### Finding a target mean nearest-neighbour distance among crystals of space group C2/m

Which of 11 crystals of space group C2/m has a mean nearest-neighbour distance of 2.2423 Å, within 0.0200 Å? I calculated the mean nearest-neighbour distance with LDA in SIESTA 5.4.2, one candidate at a time. I already had the mean atomic mass for each candidate, as given below.

| candidate | mean atomic mass (u) |
|---|---|
| NiRuSi4 | 45.35 |
| YAl2GaN4 | 33.58 |
| PdPtS2 | 91.41 |
| HfO2 | 70.16 |
| V3Te4 | 94.75 |
| NbPt2Te2Se4 | 117.13 |
| GaCuBr4 | 75.48 |
| FeCoPt | 103.29 |
| NbWSi4 | 64.85 |
| HfPbH6 | 48.97 |
| In2Te3 | 122.49 |

For crystals of space group C2/m, earlier results indicate that a higher mean atomic mass mostly goes with a larger mean nearest-neighbour distance, and I chose the candidates with this in mind.

The first candidate is HfO2, and its mean nearest-neighbour distance comes out as 1.9710 Å. Too low, so I looked for a higher mean atomic mass and took V3Te4 (94.75 u). The result is 2.6458 Å. A straight line through the last two results puts the target at a mean atomic mass of about 80.05 u. Of the remaining candidates, GaCuBr4 comes nearest, at 75.48 u. It gives 2.5397 Å. Outcome of the search: no crystal found. Judging from the results and the rule I followed, the mean atomic mass of the wanted crystal should lie between 70.16 u and 75.48 u, yet no remaining candidate has a value there. Closest result: HfO2, 1.9710 Å.